This section describes a search for the shear strain between [001] and [010] at which the calculated band gap of KNbO3 (Amm2) equals 2.159 eV within 0.020 eV. All runs used PBE as implemented in Quantum ESPRESSO 7.5. Runs are available at 0, +1.5, +3 and +4.5 % and at no other settings.

The first run, at 0 %, gives 2.217 eV. Since the first run was made at an extreme setting and the value obtained was too high, the remaining settings all lie on one side. Of these, +3 % is the next, and it gives 2.047 eV. From the last two runs, a linear estimate puts the target at approximately +1.0 %. At +1.5 %, the closest available setting, the value is 2.159 eV. As this falls within the tolerance, the search stops, having taken three runs in total.